# Screening crystals that contain aluminium for a chosen Debye temperature

In this exercise, the Debye temperature of 12 crystals that contain aluminium is calculated candidate by candidate with HSE06 in the unnamed plane-wave code, until one is found at 326.5 K within 10.0 K.

The table below gives the mean atomic mass of every candidate, which is known beforehand.

```
candidate    structure  mean atomic mass (u)
Al10WMo           P321                    46
LaAlGa           P-6m2                    79
ScAl3N4          P-43m                    23
Al2NiAg        Heusler                    55
Al3CuP2Te2       P-4m2                    58
TaAl10W           P312                    53
Al2Ru3Mo3          R32                    81
Zr3Al3Cu2Pd      P-62m                    65
HfZn3AlGa2        C2/m                    77
TiAl5Ir         P4/mmm                    54
TiAl5Co         P4/mmm                    35
AlPd3           I4/mcm                    87
```

For crystals that contain aluminium, earlier results indicate that the Debye temperature is mostly lower where the mean atomic mass is higher. The choice of candidate is guided accordingly.

For TaAl10W, the first candidate, the Debye temperature is found to be 553.7 K. Since the value is too high, the next candidate should have a higher mean atomic mass. We choose AlPd3 (87 u), which gives 323.8 K. This meets the requirement, and the search is complete after two runs.